A target volume per atom in crystals that contain oxygen

Out of 10 crystals that contain oxygen, we want the one with a volume per atom of 11.3 Å³, give or take 0.4 Å³. Each candidate gets its own PBE run in the unnamed plane-wave code. The table lists the mean atomic mass for each candidate. We have those numbers already.

```
candidate  structure  mean atomic mass (u)
ZnHgO2        P4/mmm                  74.5
CdCu3O4        P-43m                  45.9
Sr4AlO5         P3m1                  45.7
Sr2AlBO6       Fm-3m                  30.9
SrO             Cmcm                  51.8
CuCrO2          R-3m                  36.9
TiO2        P4_2/nmc                  26.6
In3GeO2       P4/mmm                  74.8
NaTaO          P-3m1                  73.3
Zn5O2          P-3m1                  51.3
```

In crystals that contain oxygen, earlier results link the two. A higher mean atomic mass mostly means a larger volume per atom. We let that steer the choice.

Let's begin with Sr4AlO5. We get 17.0 Å³. Too high. So next we want a lower mean atomic mass. That's TiO2, at 26.6 u. It gives 10.2 Å³. From the last two points, a straight line gives a mean atomic mass of roughly 29.7 u. Sr2AlBO6 is closest among the rest, at 30.9 u. We get 10.2 Å³. The value is too low, so we move to a higher mean atomic mass. We take CuCrO2 (36.9 u) and get 11.2 Å³. So this is the crystal we were looking for.